# Finding the pressure that gives Sc2AlGaO6 (R3) a chosen change in volume per atom

In this example we want to find the pressure at which the change in volume per atom of Sc2AlGaO6 (R3) comes to -3.6 %, within 0.2 %. We answer this with calculations using PBEsol in VASP. Only 2.5, 5, 7.5 and 10 GPa are available as settings for the runs, and any answer must be chosen from among them.

Our first calculation, at 5 GPa, yields -2.6 %. So far the result is too high. With only one point we do not know which way the setting should move, so a second run at 10 GPa follows, giving -4.8 %.

A linear estimate from the last two runs points to roughly 7.3 GPa. The nearest setting we can use is 7.5 GPa, which gives -3.7 %. This is close enough to -3.6 % to count as a match, so no further runs are needed. In total we made three runs.

It helps to see the runs side by side, so the table that follows collects them in the order we ran them.

| pressure (GPa) | change in volume (%) |
|---|---|
| 5 | -2.6 |
| 10 | -4.8 |
| 7.5 | -3.7 |